Which of 12 crystals of space group P-3m1 that contain tin has an elastic constant C11 of 118.8 GPa, within 9.0 GPa? The elastic constant C11 is calculated with PET-MAD-S 1.6 in UPET, one candidate at a time.

Earlier calculations give the following values of volume per atom for the candidates:

```
candidate	volume per atom (Å³)
SrSn2Sb2	33.670
ZnPtSn2	21.160
Si2Sn	24.795
SiSn5	32.733
AgAuPd6Sn4	17.412
Ba3TiSn2O9	13.652
Ge2SnS3	21.481
Ba3HfSn2O9	14.258
CuAu2Sn3	21.476
InAuSn2	26.353
GeSn2Te2Se	28.797
InAuPd2Sn2	20.010
```

In earlier results for crystals of space group P-3m1 that contain tin, the elastic constant C11 is mostly lower where the volume per atom is larger. Candidates are chosen accordingly. The search starts with Ba3TiSn2O9, whose elastic constant C11 comes out as 304.4 GPa. The result is too high, so GeSn2Te2Se follows, with a larger volume per atom of 28.797 Å³. It yields 77.6 GPa. By a straight line through the last two results, the target lies at a volume per atom of about 26.046 Å³. InAuSn2 (26.353 Å³) is nearest and yields 76.6 GPa. With InAuSn2, the result moves away from the target despite its volume per atom. The search proceeds. To bring the value up, Ge2SnS3 with a smaller volume per atom (21.481 Å³) is calculated next: 99.1 GPa. A straight line through the last two results puts the target at a volume per atom of about 17.215 Å³. Of those left, AgAuPd6Sn4 comes nearest (17.412 Å³) and gives 169.8 GPa. A linear estimate from the last two results places the target near a volume per atom of 20.347 Å³. The closest remaining candidate is InAuPd2Sn2, at 20.010 Å³, giving 120.3 GPa. The value falls inside the tolerance, so the search stops with this crystal.